**Setting the volume per atom of Bi2Te3 (R-3m) by strain along [11-20] under uniaxial stress**

Target: a volume per atom of 33.282 Å³ ± 0.030 Å³ for Bi2Te3 (R-3m). Setting varied: strain along [11-20] under uniaxial stress. Method: SevenNet-l3i5+D3(BJ) in SevenNet. Runs are available only at -3, -1.5, 0, +1.5 and +3 %.

At +3 %, the starting point, the result is 33.778 Å³. Because stretching a crystal usually gives it more volume, a value that is too high calls for a move toward +1.5 %. That run gives 33.667 Å³. From the last two runs, a straight line places the target at roughly -3.7 %, so the nearest available setting, -3 %, is run next and gives 33.264 Å³. The search is complete after three runs, since this value is within the tolerance.